We want to find the biaxial strain in the (0001) plane at which the density of TaWSe2S2 (P3m1) comes to 8.87 g/cm³, to within 0.04 g/cm³, using PBE+D3(BJ) calculations in VASP. Only the settings -3, -1.5, 0, +1.5 and +3 % are available for runs.

The search begins at 0 %, with a result of 8.42 g/cm³.

Our current value was too low. Physics helps here: stretching a crystal usually lowers its density. That fixes the side of the next setting, -3 %, and the run there gave 8.87 g/cm³. This lies close enough to the target value of 8.87 g/cm³, so no further runs are needed.